Among 9 crystals that contain calcium, we look for one with a net spin moment per atom of 0.358 μB, within 0.004 μB, calculating the net spin moment per atom with PBEsol in CP2K 2026.2 for one candidate at a time.

For reference, the table below lists the volume per atom of each candidate, taken from earlier calculations.

\begin{tabular}{lr}
\hline
candidate & volume per atom (Å³) \\
\hline
CaTi2S4 (spinel) & 21.39 \\
SrCaRu2O6 (Imm2) & 11.81 \\
CaTi2S4 (I4\_1/amd) & 19.05 \\
CaMnC2O6 (R-3) & 11.18 \\
CaCo2As2 (I4/mmm) & 16.09 \\
CaFe4Sb12 (Im-3) & 22.94 \\
SrCaFePbO6 (F-43m) & 13.19 \\
BaCaAlRuO6 (F-43m) & 11.74 \\
Ba2CaIrO6 (Fm-3m) & 14.61 \\
\hline
\end{tabular}

Earlier results for crystals that contain calcium show that those with a larger volume per atom mostly have a smaller net spin moment per atom, and we use this to guide the choice among them.

The search starts with CaTi2S4 (spinel), which gives 0.260 μB. The value lies below the target, so we move to CaCo2As2, whose smaller volume per atom of 16.09 Å³ should help. It gives 0.268 μB. This is too low, so we turn to a crystal with a smaller volume per atom: SrCaRu2O6, whose volume per atom is 11.81 Å³. It gives 0.359 μB. That result lies within the tolerance, which makes this crystal the one sought. The search took three runs in total.